**Finding the biaxial strain in its plane that gives Bi3SbTe6 (single layer) a chosen mean nearest-neighbour distance**

What biaxial strain in its plane brings the mean nearest-neighbour distance of Bi3SbTe6 (single layer) to 3.028 Å? We accept anything within 0.002 Å and find it with PBEsol calculations in GPAW. Keep in mind that runs are possible only at -2.4, -1.2, 0, +1.2 and +2.4 %, and at no other setting.

At +1.2 %, our first calculation comes out at 3.048 Å.

Here the physics tells us where to go: stretching a crystal usually moves its atoms apart. Our value is too high, so we step to −1.2 % and get 3.028 Å. That is within the tolerance, and the search stops after two runs.